The density of crystals of space group I-4 and a search for a target value

The task: among 12 crystals of space group I-4, find one whose density is 5.250 g/cm³, within 0.200 g/cm³. We run SevenNet-l3i5+D3(BJ) in SevenNet 0.13.0 for one crystal at a time. Each candidate comes with a known mean atomic mass, listed here:

```
candidate   mean atomic mass (u)
MgIn2Te4                     109
CaZrTiPbO6                    48
Al4GaAsP4                     38
GaIn4As5                      90
ScZrTiTaO8                    41
LiSiBO4                       16
GaIn4Sb5                     114
LaScTaNbO8                    49
ScAsO4                        31
AlNO4                         17
AlInCu2Se4                    73
Al4GaP5                       33
```

To choose, we use what earlier results show for crystals of space group I-4. Those with a higher mean atomic mass mostly have a higher density as well.

We start with GaIn4As5. The result is 5.475 g/cm³. That is too high. So next we pick a crystal with a lower mean atomic mass: AlInCu2Se4, at 73 u. It gives 5.315 g/cm³. The search is over after two runs: this crystal is the one we were looking for.